Runs with PET-OMat-S in UPET 0.3.1 determine at which strain along [001] under uniaxial stress the mean nearest-neighbour distance of InHO2 (Pmn2_1) equals 1.4428 Å, within 0.0008 Å. We can run calculations only at -3, -1.5, 0, +1.5 and +3 %.

We start at −3 % and obtain 1.4413 Å.

The current result is too low, and stretching a crystal usually moves its atoms apart. The next run therefore uses 0 % and yields 1.4483 Å.

With the target bracketed by −3 % and 0 %, the next setting is −1.5 %, which gives 1.4452 Å.

The search ends without a match. −3 % and −1.5 % are adjacent settings whose results enclose the target of 1.4428 Å, but neither lies within the tolerance. The best result comes from −3 %, which gives 1.4413 Å. Interpolating linearly, the target corresponds to about −2.4 %.